Search among crystals of four elements for a target longitudinal speed of sound

Among 12 crystals of four elements, a crystal with a longitudinal speed of sound of 7.251 km/s, within 0.100 km/s, is sought. Calculations with SevenNet-0 in SevenNet are carried out for one candidate after another.

Listed below, for each candidate, is the mean nearest-neighbour distance as obtained in earlier calculations.

```
candidate            mean nearest-neighbour distance (Å)
Al2Ga3Sb4As (Cm)                                    2.62
Ti4NiPt3Ge4 (P-43m)                                 2.51
Al7Sb2As2P3 (R3m)                                   2.44
Al5Ga3SbP7 (Cm)                                     2.39
BeFeCoSi (F-43m)                                    2.33
BaCaZr2O6 (Fm-3m)                                   2.28
LiCoIrSi (R-3m)                                     2.41
Sc2Al3In2N7 (R3m)                                   2.17
Ca2LaSiP (P4mm)                                     2.89
ZnAl3FeNi3 (P4mm)                                   2.47
Zr2Cr2SiC3 (P3m1)                                   2.21
HfTiCO (R3m)                                        2.19
```

In the earlier results for crystals of four elements, the longitudinal speed of sound was mostly lower for crystals whose mean nearest-neighbour distance is larger. This trend guided the order in which candidates were examined.

1. The first candidate is HfTiCO, and its longitudinal speed of sound comes out as 5.109 km/s.
2. A crystal with a smaller mean nearest-neighbour distance is required, as the last value is too low. Sc2Al3In2N7, whose mean nearest-neighbour distance is 2.17 Å, yields 7.249 km/s.

The target 7.251 km/s is thereby met, so this crystal was taken as the one looked for.